Among 10 crystals of the Cu3Au type, we searched for one with a maximum zone-centre phonon frequency without LO shift of 151.3 cm⁻¹, within 2.0 cm⁻¹, calculating the maximum zone-centre phonon frequency without LO shift with LDA in the unnamed plane-wave code for one candidate at a time. The volume per atom of each candidate, known from earlier calculations, is listed below.

```
candidate	volume per atom (Å³)
TaPt3	15.145
TiPt3	14.525
NiPt3	13.691
GaPt3	14.421
CrPt3	14.075
GaCu3	11.572
ThPt3	17.916
GaAg3	15.792
FePt3	14.003
ThRh3	16.477
```

Earlier results for crystals of the Cu3Au type showed that those with a larger volume per atom mostly had a lower maximum zone-centre phonon frequency without LO shift. This trend guided the choice of candidates.

1. The search started with TiPt3 and obtained 182.1 cm⁻¹.
2. To lower the result, we selected GaAg3, whose volume per atom of 15.792 Å³ was larger, and obtained 179.3 cm⁻¹.
3. As the result was too high, ThPt3 followed, with a larger volume per atom of 17.916 Å³. It gave 151.3 cm⁻¹.

This crystal was accordingly the one sought, and no further candidates were examined after three runs.